# Searching among crystals that contain silicon for a wanted volume per atom

Here we search 11 crystals that contain silicon for one with a volume per atom of 17.69 Å³, with a tolerance of 0.40 Å³. Each step is a PBE calculation in the unnamed code for a single candidate.

The table below gives the mean atomic mass of each candidate, which we know beforehand.

```
candidate,mean atomic mass (u)
GaSi (P4/mmm),48.9
SiN (Pnnm),21.0
ZrSi7 (P6/mmm),36.0
RbZr2Si3 (Pmm2),58.7
Hf3Si2F (P6/mmm),101.8
Si7C (Pm),26.1
SiO2 (R32),20.0
HfTi4Si (P4/mmm),66.3
Ti2SiSe2 (P6/mmm),56.4
Si3Bi2TeSe2 (P3m1),98.5
Y2SiO (P-4m2),55.5
```

Earlier results for crystals that contain silicon show that those with a higher mean atomic mass mostly have a larger volume per atom. We can use this to guide our choice.

1. We start with SiN. The calculation gives 12.75 Å³.
2. Since the value falls short, we look for a higher mean atomic mass. GaSi has 48.9 u, and its result is 17.79 Å³.

This is within the tolerance of the target, so this crystal is the one we were looking for.